Searching crystals that contain selenium for a wanted formation energy

Among 12 crystals that contain selenium, we looked for one with a formation energy of -0.559 eV/atom, within 0.030 eV/atom. The formation energy was calculated with LDA in VASP, candidate by candidate.

For each candidate, the mean atomic mass was known in advance. The table gives it.

| candidate | mean atomic mass (u) |
|---|---|
| InAgSe2 (P-4m2) | 95 |
| In2Pt8Se (P4/mmm) | 170 |
| WSeS (R3m) | 98 |
| Zn5HgSe6 (P3m1) | 83 |
| MgPbTeSe (P3m1) | 110 |
| ZnCr4CuSe8 (F-43m) | 69 |
| Sn4Te3Se (R-3m) | 117 |
| HgSe (rock salt) | 140 |
| Mg2Pb3SeS4 (Imm2) | 88 |
| TaNbAl2Se8 (C2/m) | 80 |
| TiSeS (P6_3mc) | 53 |
| Mg2CdHg2Se5 (I-4m2) | 96 |

Among crystals that contain selenium, a higher mean atomic mass had mostly gone with a higher formation energy in earlier results. We used this to choose.

1. First came TaNbAl2Se8. Its formation energy was -0.673 eV/atom.
2. This was too low. We picked InAgSe2, with a higher mean atomic mass of 95 u. The result was -0.343 eV/atom.
3. The linear estimate gave a mean atomic mass of about 85 u. Zn5HgSe6, at 83 u, was the nearest candidate left. Its result was -0.565 eV/atom.

That result lay within the tolerance. This was the crystal looked for, found after three runs.